## Search over biaxial strain in the (0001) plane for a target lattice thermal conductivity at 300 K in Rb2PtC2 (P-3m1)

Objective: a lattice thermal conductivity at 300 K of 4.12 W/(m K) ± 0.20 W/(m K) for Rb2PtC2 (P-3m1), reached by adjusting the biaxial strain in the (0001) plane. Method: PBEsol, run in VASP. Only -1.5, 0, +1.5 and +3 % are available as settings for the runs.

Starting at 0 %, the result is 6.83 W/(m K). Since the value is too high and one run does not show the trend, the next run is at +1.5 %. Result: 5.64 W/(m K). By a linear estimate the target lies at about +3.4 %. The nearest setting, +3 %, is run next and gives 4.22 W/(m K). This is within tolerance of the target, and the search ends.